We want to find, among 13 point defects in crystals that contain aluminium, one whose maximum gap near the Fermi level is 1.004 eV to within 0.100 eV. Each candidate is calculated in turn with PBEsol in Quantum ESPRESSO 7.5.

For each candidate, the distance to the site's neighbours is known from earlier work, and the table below summarises it.

```
candidate  crystal structure                                                              defect  mean distance to neighbours (Å)
GaAlN2                 P-4m2                                           O-doped, cell of 32 atoms                            1.992
Al3B5N8                   Cm                                           O-doped, cell of 32 atoms                            1.622
MgAlInO4                 R3m                                          Zn-doped, cell of 28 atoms                            1.992
Al2GaP3                 C222                                          Sn-doped, cell of 24 atoms                            2.536
Al4As3P                 Pmm2  C-doped, −2.4% biaxial strain in the (001) plane, cell of 32 atoms                            1.986
ZnAl2O4               spinel                                                            12.5% Ga                            1.928
MgAl2C2                P-3m1                                                             16.7% P                            2.386
AlGaO3                    Cm                                                            16.7% Sn                            2.153
Al2GaN3               I4/mmm                                           S-doped, cell of 30 atoms                            2.272
SrAlSnH                 P3m1                                          Si-doped, cell of 36 atoms                            2.488
GaAl3N4                P-43m                                           O-doped, cell of 32 atoms                            1.984
Al2In3P5                 R3m                                          Sn-doped, cell of 30 atoms                            2.627
AlTlF4                P4/mmm                                                             3.12% O                            1.868
```

For point defects in crystals that contain aluminium, earlier results suggest that the distance to the site's neighbours and the maximum gap near the Fermi level mostly move in opposite directions, so those with a larger distance to the site's neighbours tend to have a smaller maximum gap near the Fermi level. This guides the choice.

For AlTlF4 with 3.12% O, the first candidate, the calculation yields 3.397 eV.

Because the result is too high, we choose Sn-doped Al2In3P5 next, whose distance to the site's neighbours of 2.627 Å is larger. Its value is 0.657 eV.

A linear estimate based on the last two results points to a distance to the site's neighbours of about 2.531 Å. Among the candidates still open, Sn-doped Al2GaP3 (2.536 Å) is nearest, giving 1.432 eV.

The search ends here without a match. Going by the results so far and the rule that guided the search, the crystal we are after should have a distance to the site's neighbours between 2.536 Å and 2.627 Å, but none of the candidates we have not yet tried falls in that range. The closest result came from Sn-doped Al2In3P5, at 0.657 eV.